# Screening crystals of space group Cm for a target volume per atom

Worked exercise: from a list of 11 crystals of space group Cm, identify one with a volume per atom of 11.4 Å³, give or take 0.7 Å³. The calculations use SevenNet-0+D3(BJ) in SevenNet and are done one by one.

Each candidate's mean atomic mass is available in advance, and the values are set out below.

| candidate | mean atomic mass (u) |
|---|---|
| PtSn2SeS5 | 74.64 |
| CdHg3Se4 | 128.76 |
| SrHfTaNbO8 | 55.66 |
| Sb4Te2Se3S | 101.12 |
| Sb2As2Te3Se3 | 101.31 |
| GaIn3Se4 | 91.26 |
| ScGaO3 | 32.54 |
| Mg2ZnCd2HgO6 | 52.95 |
| ZrSnPb2O6 | 72.03 |
| CdH2O2 | 29.28 |
| MnHgSe2 | 103.37 |

Previous results for crystals of space group Cm suggest that a higher mean atomic mass generally accompanies a larger volume per atom. The choice of candidate is guided by this.

1. We begin with PtSn2SeS5, and its volume per atom is found to be 20.8 Å³.
2. Too high, so a lower mean atomic mass is wanted. We take CdH2O2 (29.28 u), which yields 10.0 Å³.
3. Drawing a straight line through the two most recent results, we expect the target near a mean atomic mass of 35.16 u. The closest remaining candidate is ScGaO3, at 32.54 u, which yields 11.4 Å³.

With this result we have found the crystal sought, and the search ends.